Calculations with PBEsol in VASP are used to find the pressure that gives Na2Li2SeO (R3m) a lattice parameter a of 4.111 Å, with a tolerance of 0.010 Å. Runs are available at 0, 3, 6 and 12 GPa and at no intermediate or further settings.

Starting at 0 GPa, the calculated value is 4.228 Å. The result so far is too high. Since pressure usually shortens the lattice parameters, the next run used 3 GPa, which gave 4.114 Å. This is within the tolerance, so the search ends after two runs.